Finding the biaxial strain in the (100) plane that gives AlTlSe2 (I4/mcm) a chosen density

We want the biaxial strain in the (100) plane at which AlTlSe2 (I4/mcm) has a density of 6.34 g/cm³, give or take 0.01 g/cm³, and find it with PBEsol in ABINIT. The set of possible runs is fixed: 0, +0.75, +1.5 and +2.25 %.

At +1.5 %, the first value obtained is 6.28 g/cm³. As stretching a crystal usually lowers its density, and the result so far is too low, 0 % is tried next. It yields 6.40 g/cm³. A straight line through the last two runs reaches the target at about +0.75 %. The nearest available setting is +0.75 %, which gives 6.34 g/cm³. The result lies within the tolerance, which ends the search after three runs.